### Share of Ta replaced by V as a control on the density of TaN (WC type)

This search looks for the share of Ta replaced by V that brings the density of TaN (WC type) to 15.12 g/cm³ within 0.40 g/cm³. All runs use r2SCAN in the unnamed code. Runs are possible at 0, 33.3, 66.7 and 100 % only, so the answer has to be one of these settings.

Starting at 100 %, the calculation gives 6.36 g/cm³. Starting at the edge of the range produced a result that was too low. The search therefore continues on the one remaining side with 66.7 %, for which the calculation gives 9.63 g/cm³.

A straight line through the last two runs reaches the target at about 11 %. The nearest available setting is 0 %, which gives 15.03 g/cm³. Here the target of 15.12 g/cm³ is met within the tolerance, after three runs in total.